In this exercise, the biaxial strain in its plane is varied until the ionisation energy of ZrHfS4 (single layer) equals 7.049 eV within 0.010 eV. The values are calculated with HSE06 using VASP 6.6.1. It should be mentioned that the crystal structures had been relaxed with PBEsol before these values were calculated. Only the settings 0, +0.75, +1.5 and +3 % may be used for runs. Intermediate values are not accessible.

At 0 %, the initial run gives 6.930 eV.

The first run was placed at one end of the range of settings, and its result came out too low. Only settings on one side are left to try, so the search moves to +1.5 %, which gives 7.047 eV.

This lies within the tolerance of the target, and the search ends here after two runs.